At which strain along [010] under uniaxial stress does Ti3TaSi8 (Cm) reach a mean nearest-neighbour distance of 2.509 Å, within 0.002 Å? We answer that by running PBEsol calculations in the unnamed code. Keep in mind that the choices are 0, +1.2, +2.4 and +3.6 %. We can't do a run at any other setting.

Starting at 0 %, we get 2.488 Å.

We know that stretching a crystal usually moves its atoms apart. With the current value too low, the sensible next step is +2.4 %, and that gives 2.508 Å. That lands inside the tolerance around the target of 2.509 Å, so we stop.